We want the Drude plasma energy of WSi2 (I4/mmm) to be 2.840 eV, within 0.004 eV. The question is which pressure gives this. Calculations with PBEsol in the unnamed code answer it. The allowed settings are 0, 2, 4 and 6 GPa. We cannot run a calculation at any other setting.

Start with 0 GPa. The calculation returns 2.780 eV.

The first run used a setting at one end of the range, and its value is too low. Only settings on one side remain. The next run uses 2 GPa. It gives 2.810 eV.

The last two runs define a straight line. On it, the target lies at roughly 4.0 GPa. The closest setting we can use is 4 GPa, which gives 2.839 eV.

The result lies within the tolerance. We are done after three runs.